Crystals that contain zinc with a desired minimum direct gap

This search identifies, among 10 crystals that contain zinc, a crystal whose minimum direct gap equals 1.377 eV within 0.080 eV, calculating one candidate at a time (PBE+D3(BJ), VASP). All crystal structures had been relaxed with PBEsol prior to these calculations.

Known values of mean atomic mass for all candidates are given below.

```
candidate  structure  mean atomic mass (u)
MgZnCd2O4       P3m1                    47
Mg2ZnCdO4       Pmm2                    36
Zn3SeS2         P3m1                    57
ZnCd2Te3        P3m1                   112
BaZnAsF       P4/nmm                    74
ZnSe        wurtzite                    72
MgZn3S4         P3m1                    44
ZnO        rock salt                    41
Zn3Cd2S5         R3m                    58
Zn2SeS           R3m                    60
```

For crystals that contain zinc, earlier results link a higher mean atomic mass mostly to a smaller minimum direct gap. This guides the selection. The calculation begins with BaZnAsF and yields 0.260 eV. Too low. A lower mean atomic mass is needed, so MgZn3S4 (mean atomic mass 44 u) is calculated, giving 2.396 eV. A straight line through the last two results puts the target at a mean atomic mass of about 58 u. Of the remaining candidates, Zn3Cd2S5 (58 u) comes nearest and gives 1.505 eV. Joining the last two results by a straight line gives a mean atomic mass of about 60 u for the target. Zn2SeS, with 60 u, is nearest and gives 1.554 eV. Zn2SeS departs from the expected trend, moving away from the target. Factors beyond the mean atomic mass matter, and the search continues. To lower the result, the next candidate has a higher mean atomic mass: ZnSe at 72 u, yielding 1.413 eV. The search stops here: this is the crystal sought.